# The pressure at which In2Ag (I4/mcm) reaches a set lattice parameter c

The task is to find the pressure at which the lattice parameter c of In2Ag (I4/mcm) reaches 5.637 Å, within 0.006 Å. Calculations with PBEsol in the unnamed plane-wave code answer this. Calculations are available only at 0, 1, 2 and 4 GPa.

A first calculation at 0 GPa yields 5.665 Å.

A result that is too high calls for a change of setting. The change is chosen because pressure usually shortens the lattice parameters. 1 GPa is taken next. It yields 5.634 Å.

The target of 5.637 Å is reached within the tolerance. The search ends after two runs.